Finding the biaxial strain in the (110) plane that gives AgGaS2 (I-42d) the wanted in-plane stress

For AgGaS2 (I-42d), I look for the biaxial strain in the (110) plane that brings the in-plane stress to 1.6 GPa, with a tolerance of 0.2 GPa. Each run is an HSE06 calculation in VASP. For this question, I am limited to -1.6, -0.8, +0.8 and +1.6 %.

A run at +0.8 % comes first, and it yields 0.8 GPa. My result is too low at this point. Since more stretching needs more tensile stress, the next setting should be +1.6 %. It gives 1.7 GPa. The result is close enough to the target, so I end the search after two runs.